The question is which of 10 films with (110) faces has a work function of 4.81 eV to within 0.04 eV. The work function is obtained candidate by candidate from PBE calculations in GPAW 26.7.0. The following table gives the mean nearest-neighbour distance of every candidate, as found in earlier calculations.

```json
[
  {"candidate": "NbAlRu2(110)", "crystal structure": "Heusler", "film": "4.4 Å", "mean nearest-neighbour distance (Å)": 2.53},
  {"candidate": "CoNiSi4(110)", "crystal structure": "I4_1/amd", "film": "5.7 Å", "mean nearest-neighbour distance (Å)": 2.32},
  {"candidate": "InP(110)", "crystal structure": "rock salt", "film": "3.9 Å", "mean nearest-neighbour distance (Å)": 2.55},
  {"candidate": "TiNbSi4(110)", "crystal structure": "F222", "film": "8.4 Å", "mean nearest-neighbour distance (Å)": 2.51},
  {"candidate": "ScAlRu2(110)", "crystal structure": "–", "film": "9 Å, Al at the surface", "mean nearest-neighbour distance (Å)": 2.64},
  {"candidate": "LiGa2Ru(110)", "crystal structure": "Heusler", "film": "6.4 Å", "mean nearest-neighbour distance (Å)": 2.59},
  {"candidate": "Fe(110)", "crystal structure": "–", "film": "10 Å, Fe at the surface", "mean nearest-neighbour distance (Å)": 2.45},
  {"candidate": "Li2HfAg3(110)", "crystal structure": "–", "film": "13 Å, Hf at the surface", "mean nearest-neighbour distance (Å)": 2.75},
  {"candidate": "In(110)", "crystal structure": "fcc", "film": "8.5 Å", "mean nearest-neighbour distance (Å)": 3.24},
  {"candidate": "Fe3Co(110)", "crystal structure": "Fm-3m", "film": "8.0 Å", "mean nearest-neighbour distance (Å)": 2.43}
]
```

Since earlier results for films with (110) faces show that a larger mean nearest-neighbour distance mostly comes with a smaller work function, we choose the next candidate with this in mind. For the first candidate, In(110), the calculation gives 3.75 eV. Since the result is below the target, we turn to a crystal with a smaller mean nearest-neighbour distance, namely LiGa2Ru(110) (2.59 Å). It gives 4.30 eV. That is too low, so the next candidate should have a smaller mean nearest-neighbour distance: CoNiSi4(110), with 2.32 Å, which gives 4.89 eV. A straight line through the last two results puts the target at a mean nearest-neighbour distance of about 2.36 Å. Of the candidates left, Fe3Co(110) comes nearest with 2.43 Å, and it gives 4.80 eV. The search is thus finished after four runs, since this crystal is the one we set out to find.